At what biaxial strain in the (0001) plane does the mean nearest-neighbour distance of NbN (NiAs type) come to 2.2150 Å, within a tolerance of 0.0009 Å? Calculations with r2SCAN in VASP are used to find out. For this question the available runs cover -1, -0.5, 0, +0.5 and +1 % only.

Starting at 0 %, the calculation gives 2.2104 Å.

The value so far is too low, and since stretching a crystal usually moves its atoms apart, the next setting to try is +0.5 %, which gives 2.2149 Å. With this the result falls inside the tolerance, so no further runs are needed.